The biaxial strain in the (111) plane is sought at which Sr2ZrTiO6 (Fm-3m) has a mean nearest-neighbour distance of 2.122 Å, to within 0.002 Å. The mean nearest-neighbour distance is calculated with r2SCAN using VASP 6.6.1. Runs can be performed at -2, -1, 0, +1 and +2 %, and at no other setting.

A first calculation at 0 % gives 2.146 Å. It is known that stretching a crystal usually moves its atoms apart. As the value was too high, the search moved to -2 %, and the result was 2.122 Å. This meets the target within the tolerance. In total, two runs were needed.